## Selecting among crystals that contain silicon by volume per atom

The search covers 11 crystals that contain silicon for a volume per atom of 23.43 Å³ ± 0.60 Å³. Each candidate is calculated separately with PBE in the unnamed code. Each candidate's mean atomic mass is known in advance:

```
candidate            mean atomic mass (u)
Mg2Si3N (P6/mmm)                     24.5
SiB6 (Pm-3m)                         13.3
ZnSi2Pb2 (I4/mmm)                   107.2
Nb3Si2O (P4/mbm)                     58.5
SiO3 (Im-3m)                         19.0
SiC (Ibam)                           20.0
Si2Ge (cubic Laves)                  42.9
Ga2Si (Pn-3m)                        55.8
SiGe7 (R-3m)                         67.1
Si5Ge (Immm)                         35.5
Zr3SiF2 (P6/mmm)                     56.6
```

Among crystals that contain silicon, a higher mean atomic mass has mostly gone with a larger volume per atom in earlier results. The search uses this to choose candidates.

SiC is calculated first and gives 10.93 Å³.

To raise the value, SiGe7 (mean atomic mass 67.1 u, so higher) is tried: 23.38 Å³.

The target is met within the tolerance, and this crystal ends the search.